Here's the question. At what thickness of a film with (001) faces does the density of states near the Fermi level of W2Mo (I4/mmm) reach 2.032 states/eV per atom, within 0.060 states/eV per atom? We answer it with PBEsol calculations in Quantum ESPRESSO. Runs are possible at 4.7, 9.4, 14.2 and 18.9 Å. That's the full list.

At 14.2 Å, the result is 0.825 states/eV per atom. That's our starting point. We're below the target. Which way to move? One run can't say. So we try 9.4 Å, and get 1.029 states/eV per atom. Good direction. Not enough, though. We push on to 4.7 Å and get 2.027 states/eV per atom. That is within the tolerance. We stop here.